Goal of this search: a volume per atom of 16.08 Å³ for Ba2LaNbO6 (C2/m), with a tolerance of 0.01 Å³. The setting varied is strain along [100] under uniaxial stress. Calculations use r2SCAN in the unnamed code. Only a limited set of settings is available. It consists of -2, -1, 0, +1 and +2 %.

At 0 %, the first run gives 16.19 Å³.

Our value is too high. Because stretching a crystal usually gives it more volume, the search moves toward −1 %. That run gives 16.12 Å³.

Draw a straight line through the last two results. It hits the target at about −1.6 %. We run the nearest setting, −2 %, and get 16.05 Å³.

At this point the search stops. Neither −2 % nor −1 % is within the tolerance, although 16.08 Å³ lies between their results. The two are neighbours. Closest is −2 %, with 16.05 Å³. Interpolating linearly gives about −1.6 % for the target.